At which strain along [100] under uniaxial stress does the volume per atom of Ta4VC5 (I4/mmm) reach 10.990 Å³, within 0.009 Å³? We answer this with a series of PBE calculations in VASP. Only the settings 0, +1, +2 and +3 % were available for the calculations, and any answer must be drawn from them.

Starting at 0 %, the calculation returns 10.880 Å³. The value so far was too low. Because stretching a crystal usually gives it more volume, the next run used +1 %, which gave 10.937 Å³. Following a linear estimate of about +1.9 % from the last two runs, we take the closest available setting, +2 %, which gives 10.995 Å³. The result falls within the tolerance, which ends the search after three runs.